**Volume per atom across a set of crystals that contain selenium**

The aim is to find, among 16 crystals that contain selenium, one with a volume per atom of 32.13 Å³ within 0.60 Å³. Candidates are calculated one after the other with WC in SIESTA. Each candidate's mean atomic mass is known beforehand and is given here.

| candidate | mean atomic mass (u) |
|---|---|
| W2MoSe9 (Cmmm) | 97.86 |
| Zn5CdTe3Se3 (P3m1) | 88.25 |
| Cd2TeSe (P4/mmm) | 107.85 |
| CoSe (NiAs type) | 68.95 |
| VCu3Se4 (P-43m) | 69.68 |
| MgHgSe2 (P3m1) | 95.71 |
| Cd2HgTe2Se (P3m1) | 126.60 |
| Cd2PbSe2S (P-3m1) | 103.67 |
| Zn5HgTe3Se3 (P3m1) | 95.60 |
| ZnGeSeC (I2_12_12_1) | 57.25 |
| Cd2SeS (R-3m) | 83.96 |
| Pb4SeS3 (Pm-3m) | 125.49 |
| MgZnSe2 (P-4m2) | 61.91 |
| ZnCd4Te4Se (R3m) | 110.44 |
| CdSe (wurtzite) | 95.69 |
| MgZnTeSe (Pmm2) | 74.06 |

Earlier results for crystals that contain selenium show that those with a higher mean atomic mass mostly have a larger volume per atom. This trend guides the choice of candidates.

1. Starting with Cd2TeSe, the result is 24.97 Å³.
2. This is too low, so a crystal with a higher mean atomic mass is next: Cd2HgTe2Se, with a mean atomic mass of 126.60 u. It gives 32.61 Å³.

The crystal matches the target value 32.13 Å³ within the tolerance, which ends the search.